Here we search among crystals. There are 10 crystals that contain gallium to choose from. We want a mean nearest-neighbour distance of 2.49 Å (within 0.02 Å). Each calculation uses MACE with MACE-MPA-0 and covers one candidate.

To guide the choice, we use the mean atomic mass. It is known for all candidates, as listed below.

| candidate | structure | mean atomic mass (u) |
|---|---|---|
| Sc3GaO | Pm-3m | 44.12 |
| GaGe | zinc blende | 71.18 |
| BaAlGaTe4 | I222 | 106.35 |
| Al4Ga2As5P | Cm | 54.41 |
| Y2Sc2GaN5 | R3m | 40.75 |
| GaBP2 | P-4m2 | 35.62 |
| LaGaO3 | I4/mcm | 51.33 |
| GaIn3P4 | Cm | 67.26 |
| Ga4InSb4As | R3m | 95.57 |
| AlGa2InPN3 | Pm | 44.28 |

For crystals that contain gallium, past results show a trend. When the mean atomic mass is higher, the mean nearest-neighbour distance is mostly larger as well. We let this guide the search.

The first candidate is GaBP2. Its mean nearest-neighbour distance comes out at 2.11 Å.

Since the value is too low, a crystal with a higher mean atomic mass is chosen next. This is GaGe, with 71.18 u, and it gives 2.51 Å.

That is our crystal. In total we made two runs.